### Searching crystals of three elements for a target maximum atomic spin moment

Which of 12 crystals of three elements has a maximum atomic spin moment of 3.4 μB, within 0.1 μB? Each candidate is calculated in turn. The calculations use PBEsol in the unnamed code. The table below shows the mean nearest-neighbour distance for each candidate. These values come from earlier calculations.

| candidate | mean nearest-neighbour distance (Å) |
|---|---|
| CaNiF3 (cubic perovskite) | 2.188 |
| CuSO4 (Pmn2_1) | 1.573 |
| Zr2TaCo3 (Cm) | 2.426 |
| FeCoPd (P3m1) | 2.485 |
| Co3Pt4Sn4 (P3m1) | 2.579 |
| MnCdTe2 (P-4m2) | 2.725 |
| TiCo2Ge (Heusler) | 2.497 |
| Rb3CeF6 (Fm-3m) | 2.536 |
| CrMoAs4 (P2/m) | 2.480 |
| CrCuTe2 (P4/mmm) | 2.748 |
| HfVO4 (P2_1) | 1.973 |
| Nb4VN5 (I4/mmm) | 2.125 |

The candidates are crystals of three elements. For such crystals of three elements, earlier results link a larger mean nearest-neighbour distance with a larger maximum atomic spin moment in most cases. The choice relies on this link. The search starts with Zr2TaCo3. The result is 1.1 μB. The value falls short. A larger mean nearest-neighbour distance should help. CrCuTe2 has 2.748 Å and gives 3.4 μB. It matches the target of 3.4 μB. The search stops after two runs.